To find out which biaxial strain in the (001) plane gives Ge3Sn5O8 (P4mm) a minimum direct gap of 1.27 eV, within 0.01 eV, we carry out a series of HSE06@PBE calculations in GPAW. The geometries used here come from an earlier relaxation with r2SCAN+rVV10. Calculations are available only at the following settings: -0.75, 0, +0.75 and +1.5 %.

At -0.75 %, the first run gives 1.33 eV. Starting at the limit of the range, the first run gave too high a value. The remaining settings all lie on one side of it. Of these, 0 % comes next. Its run gives 1.32 eV. Since the last step helped but fell short, we take a further step to +0.75 %, which gives 1.27 eV. This is within the tolerance, so the search ends here after three runs.